Screening crystals of space group P-43m that contain phosphorus by band gap

Which of these 9 crystals of space group P-43m that contain phosphorus has a band gap of 1.088 eV, to within 0.050 eV? We find out by calculating candidates one after another with HSE06 in VASP 6.6.1. Structural relaxation was done separately and earlier, with r2SCAN. The mean atomic mass of each candidate is already known and is listed below.

| candidate | mean atomic mass (u) |
|---|---|
| In4SbP3 | 84 |
| Ga3InP4 | 56 |
| In4AsP3 | 78 |
| In4BiP3 | 95 |
| Ge3P4 | 49 |
| Ga4BiP3 | 73 |
| In4Sb3P | 107 |
| Ga4As3P | 67 |
| Ga4SbP3 | 62 |

Earlier work on crystals of space group P-43m that contain phosphorus gives a useful rule of thumb: higher mean atomic mass, mostly smaller band gap. That is what steers the next pick.

The first candidate is In4SbP3, and its band gap comes out at 0.682 eV.

The result is below target, so a lower mean atomic mass is called for. Ga4BiP3 has 73 u and comes out at 0.654 eV.

The result for Ga4BiP3 moved away from the target, against the rule of thumb, so mean atomic mass is clearly not the whole story. We carry on. Since the value is too low, we try Ga4SbP3, which has a lower mean atomic mass of 62 u. Result: 1.103 eV.

So this is the one, and the search ends here.